A sequence of runs with PET-OMat-S in UPET 0.3.1 is carried out to identify the biaxial strain in the (100) plane at which the in-plane stress of CaZrPd4P4 (C2/m) equals -0.8 GPa within 0.1 GPa. The settings considered here are restricted to -1, -0.5, +0.5 and +1 %.

An initial run is made at +1 % and results in 1.4 GPa. It is known that more stretching needs more tensile stress. With the current value too high, the calculation was therefore repeated at +0.5 %, which yielded 0.6 GPa. A straight line through the last two runs reaches the target at about -0.38 %. The nearest available setting, -0.5 %, gives -0.8 GPa. This lies within the tolerance, and the search was concluded after three runs.